The question is which of 12 crystals of space group P-6m2 has a Fermi velocity of 10.5 ×10⁵ m/s, within 0.3 ×10⁵ m/s. The Fermi velocity is calculated with PBE in FLEUR, one candidate at a time.

The mean atomic mass of each candidate, known in advance, is listed here.

| candidate | mean atomic mass (u) |
|---|---|
| AlSn3 | 95.8 |
| RuMoN2 | 56.3 |
| HfVN2 | 64.4 |
| TaMnN2 | 66.0 |
| HfTiN2 | 63.6 |
| TaVC2 | 64.0 |
| AlPb3 | 162.1 |
| Cu2AgSn | 88.4 |
| InCu2Sb | 90.9 |
| GaAgAu2 | 142.9 |
| HfTaN2 | 96.9 |
| Pd2BiAs | 124.2 |

A rule of thumb from earlier work on crystals of space group P-6m2: where the mean atomic mass is higher, the Fermi velocity is mostly higher. This guides the choice here. The calculation for HfTiN2, the first candidate, gives 4.8 ×10⁵ m/s. To bring the value up, the next candidate needs a higher mean atomic mass. That is Pd2BiAs, with 124.2 u, which gives 8.1 ×10⁵ m/s. We are below the target, so I chose GaAgAu2, which has a higher mean atomic mass (142.9 u). The calculation gives 10.7 ×10⁵ m/s. So this crystal is the one, found after three runs.